We want the share of F replaced by O at which CsCdF3 (cubic perovskite) has a maximum gap near the Fermi level of 2.969 eV, give or take 0.100 eV. I used PBEsol in Quantum ESPRESSO 7.5 to find it. At the moment the only settings I can compute are 0, 4.17, 8.33 and 16.67 %.

Starting at 16.67 %, I got 2.423 eV. My first run sat at the very end of the available settings. Its value came out too low. So the search can only move in one direction. I ran 4.17 % next. The result is 2.633 eV. Still short of the target, though in the right direction. At 0 % the result is 3.154 eV. No setting meets the tolerance. 0 % and 4.17 % are neighbours, and the target of 2.969 eV falls between their results. Both miss it by too much. The nearest is 0 % at 3.154 eV. Interpolating linearly, the target would be reached near 1.5 %.